**Adjusting the biaxial strain in the (11-20) plane to set the volume per atom of Y (hcp)**

We determine, through calculations with MEAM in LAMMPS, the biaxial strain in the (11-20) plane at which the volume per atom of Y (hcp) equals 32.882 Å³ within 0.060 Å³. Because the runs could be performed only at -1.5, -0.75, 0, +0.75 and +1.5 %, the search for the wanted value is restricted to these settings.

Starting at +1.5 %, the calculation returns 33.817 Å³. The value so far was too high. Because stretching a crystal usually gives it more volume, the next run used +0.75 %, which gave 33.486 Å³. Drawing a straight line through the last two results places the target near -0.62 %. The run at -0.75 %, the nearest possible setting, gives 32.867 Å³. This meets the target of 32.882 Å³ within the tolerance, and the search stops.